# Searching among films with (11-20) faces for a given ionisation energy

In this exercise, the ionisation energy of 13 films with (11-20) faces is calculated candidate by candidate with r2SCAN in the unnamed code, until one is found at 6.2 eV within 0.1 eV.

The table below lists the band gap of the candidates, as obtained in earlier calculations.

| candidate | crystal structure | film | band gap (eV) |
|---|---|---|---|
| Mg3N2(11-20) | R-3c | 8.1 Å | 0.758 |
| ZnSe(11-20) | R3m | 10.0 Å | 2.438 |
| BaNiO3(11-20) | P6_3mc | 11.2 Å | 1.104 |
| ZnCdSeS(11-20) | R3m | 4.0 Å | 2.665 |
| KBiS2(11-20) | R-3m | 6.1 Å | 0.988 |
| Ga2CO(11-20) | R3m | 6.6 Å | 0.313 |
| InB3Sb2P2(11-20) | R3m | 3.7 Å | 1.186 |
| Li2NbBiO6(11-20) | R-3 | 10.5 Å | 1.429 |
| ZnCdSe2(11-20) | P3m1 | 8.2 Å | 2.216 |
| CdS(11-20) | wurtzite | 8.4 Å | 2.291 |
| MgHfIn2O6(11-20) | P-3m1 | 3.5 Å | 2.570 |
| CuScO2(11-20) | P6_3/mmc | 8.0 Å | 2.453 |
| Al4Sb3As(11-20) | R3m | 8.5 Å | 1.135 |

The choice is guided by a tendency seen in earlier results for films with (11-20) faces: a larger band gap mostly goes with a higher ionisation energy.

Starting with KBiS2(11-20), we obtain 4.3 eV. As the result is too low, we proceed to CdS(11-20), whose band gap of 2.291 eV is larger. The calculation gives 6.4 eV. A straight line through the last two results puts the target at a band gap of about 2.167 eV. Of the remaining candidates, ZnCdSe2(11-20) comes nearest (2.216 eV), and it gives 6.1 eV. This crystal is therefore the one sought, and the search ends here.